Searching crystals that contain bromine for a wanted bulk modulus

Goal: a bulk modulus of 30.73 GPa, within 0.90 GPa. Candidates: 8 crystals that contain bromine. Method: PBE+D3 in SIESTA 5.4.2, one candidate per run.

Earlier calculations give the volume per atom of each candidate:

<table>
<tr><th>candidate</th><th>volume per atom (Å³)</th></tr>
<tr><td>Na6CdBr8 (Fm-3m)</td><td>27.8</td></tr>
<tr><td>CuBr (zinc blende)</td><td>22.8</td></tr>
<tr><td>Bi2IBrO2 (P4mm)</td><td>23.3</td></tr>
<tr><td>K3LiBr4 (Pm-3m)</td><td>33.3</td></tr>
<tr><td>NaAgBrCl (R3m)</td><td>23.8</td></tr>
<tr><td>Mg2PBr (R3m)</td><td>27.4</td></tr>
<tr><td>KLi3Br4 (Pm-3m)</td><td>25.3</td></tr>
<tr><td>Sb2IBrO2 (P4mm)</td><td>22.1</td></tr>
</table>

For crystals that contain bromine, a larger volume per atom mostly means a lower bulk modulus. We use this to choose the next candidate. First candidate: Bi2IBrO2. Result: 39.42 GPa. The result is above the target. Next: a crystal with a larger volume per atom, namely KLi3Br4 (25.3 Å³). Result: 23.56 GPa. A straight line through the last two results reaches the target at a volume per atom near 24.4 Å³. The closest candidate still left is NaAgBrCl (23.8 Å³), which gives 30.31 GPa. So this is the crystal we were looking for.